**Tuning the mean nearest-neighbour distance of GaAlN2 (R3m) through the biaxial strain in the (11-20) plane**

At which biaxial strain in the (11-20) plane does the mean nearest-neighbour distance of GaAlN2 (R3m) come to 1.923 Å, within 0.001 Å? Calculations with PET-MAD-S 1.6 in UPET answer this. The data set covers 0, +1, +2 and +3 % and no intermediate settings.

At +1 %, the starting run gives 1.914 Å. The value so far is too low. Since stretching a crystal usually moves its atoms apart, the next run uses +3 %, which gives 1.931 Å. The last two runs, joined by a straight line, point to about +2.1 %. The nearest setting available is +2 %, and it gives 1.923 Å. With the target of 1.923 Å met within the tolerance, the search ends.

Each run mentioned so far is given below, in order of execution.

| strain (%) | mean nearest-neighbour distance (Å) |
|---|---|
| 1 | 1.914 |
| 3 | 1.931 |
| 2 | 1.923 |